I sought the thickness of a film with (110) faces at which the minimum direct gap of AlP (zinc blende) reaches 2.972 eV within 0.050 eV, using PBE0@PBE calculations in GPAW 26.7.0. The crystal structures were relaxed beforehand with PBEsol. Calculations can be carried out only at the following settings: 5.8, 9.7, 13.6 and 17.4 Å.

I began at 9.7 Å and obtained 2.655 eV.

With the result below the target and no direction yet known, I tried 13.6 Å next, which gave 2.792 eV.

The last step moved in the right direction but not far enough, so I went on to 17.4 Å, which gave 2.938 eV.

This lies within the tolerance around the target of 2.972 eV, so I ended the search after three runs.

The complete sequence of runs described above is listed in the following table.

```
thickness (Å),minimum direct gap (eV)
9.7,2.655
13.6,2.792
17.4,2.938
```